Here we go through 12 crystals of space group Cm that contain phosphorus, calculating the minimum optical phonon frequency of one at a time with PET-OMat-S in UPET, until one reaches 44.80 cm⁻¹ within 3.00 cm⁻¹.

The table below lists the bulk modulus of each candidate, taken from earlier calculations.

```
candidate    bulk modulus (GPa)
Al5GaP5N                     87
In5Sb2AsP2                   46
Al2In4Sb3P3                  50
GaB4P5                      128
GaIn2AsP2                    57
Al2Ga4As5P                   64
InB4P5                      123
Al3GaIn2P6                   72
AlGa4InP6                    72
Ga5InAs2P4                   66
AlIn4AuAs5P                  55
AlB4P5                      127
```

Among crystals of space group Cm that contain phosphorus, a higher bulk modulus has in earlier results mostly gone with a higher minimum optical phonon frequency, and we use this to pick the next candidate. We start with GaB4P5, which gives 119.29 cm⁻¹. This is too high, so we go to a crystal with a lower bulk modulus: Al2Ga4As5P, whose bulk modulus is 64 GPa. It gives 55.27 cm⁻¹. A linear estimate from the last two results places the target near a bulk modulus of 54 GPa. The closest remaining candidate is AlIn4AuAs5P, with 55 GPa. It gives 38.46 cm⁻¹. A straight line through the last two results puts the target at a bulk modulus of about 58 GPa. Of the crystals left, GaIn2AsP2 comes nearest, at 57 GPa, and gives 44.24 cm⁻¹. This crystal meets the target of 44.80 cm⁻¹, so the search stops after four runs.